Among 14 cadmium-doped crystals, one was sought whose change in volume per atom came to 3.02 %, to within 0.10 %. The candidates were calculated one by one with PET-OMAD-S, using UPET 0.3.1.

The table below lists the distance to the site's neighbours of the candidates, taken from earlier calculations.

| candidate | crystal structure | defect | mean distance to neighbours (Å) |
|---|---|---|---|
| Al2In2Sb3As | R3m | Cd-doped, cell of 32 atoms | 2.733 |
| TiAl6Mo | C2/m | Cd-doped, cell of 24 atoms | 2.822 |
| AlIn4Sb4As | R3m | Cd-doped, cell of 30 atoms | 2.762 |
| GaB2As3 | P3m1 | Cd-doped, cell of 48 atoms | 2.474 |
| GaIn3As2P2 | Cm | Cd-doped, cell of 32 atoms | 2.560 |
| Pt3Pb | Cu3Au type | Cd-doped, cell of 32 atoms | 2.849 |
| ZrTiInN | P-6m2 | Cd-doped, cell of 32 atoms | 3.064 |
| Na3CuO2 | Ibam | Cd-doped, cell of 24 atoms | 2.313 |
| GaInBi2 | R-3m | Cd-doped, cell of 28 atoms | 3.071 |
| Mg4SiSnO8 | F-43m | Cd-doped, cell of 28 atoms | 2.241 |
| Nb3In | Pm-3n | Cd-doped, cell of 32 atoms | 2.934 |
| GaIn3N4 | P-43m | Cd-doped, cell of 32 atoms | 2.237 |
| Al4W | Cm | Cd-doped, cell of 30 atoms | 2.819 |
| ZnCu2GeTe4 | I-4 | Cd-doped, cell of 32 atoms | 2.767 |

For cadmium-doped crystals, earlier work had found that the change in volume per atom tended to be smaller when the distance to the site's neighbours was larger. This served as a guide in choosing candidates.

The first crystal calculated was Cd-doped Al4W. Its change in volume per atom came out at 1.13 %.

The value lay below the target. The next candidate therefore had a smaller distance to the site's neighbours: Cd-doped GaB2As3, with 2.474 Å, which gave 3.06 %.

With this, the crystal in question had been found, and the search concluded.